Target: an ionisation energy of 4.996 eV, tolerance 0.010 eV, among 9 films with (11-20) faces that contain arsenic. The calculations use PBEsol in SIESTA and treat one candidate at a time.

Each candidate already has a calculated band gap. The values are these:

```
candidate           crystal structure                     film  band gap (eV)
In5As2P3(11-20)                   R3m                    8.4 Å           1.26
CsAsF6(11-20)                     R-3                   11.1 Å           4.73
Ga3SbAs2(11-20)                  P3m1                    4.1 Å           1.43
GaIn4As4P(11-20)                  R3m                    4.2 Å           1.66
Al2GaSbAs2(11-20)                P3m1                    8.3 Å           0.85
Ga2InSbAs2(11-20)                P3m1                    4.3 Å           1.44
Al2BiAs(11-20)                    R3m                    4.2 Å           1.55
Al5Sb3As2(11-20)                    –  11 Å, As at the surface           1.26
AlGa2In2As5(11-20)                R3m                    8.2 Å           1.11
```

Among films with (11-20) faces that contain arsenic, earlier results show that a larger band gap mostly goes with a higher ionisation energy. This guides the choice. The candidate Ga3SbAs2(11-20) goes first and gives 5.039 eV. That is too high, so the next candidate has a smaller band gap: Al5Sb3As2(11-20), at 1.26 eV. It gives 5.171 eV. The rule of thumb fails for Al5Sb3As2(11-20), whose result lies further from the target. Other factors than the band gap matter too. Since the value is too high, we choose AlGa2In2As5(11-20), whose band gap is smaller at 1.11 eV. Its result is 4.996 eV. The result matches the target of 4.996 eV within the tolerance. This is the crystal the search looks for.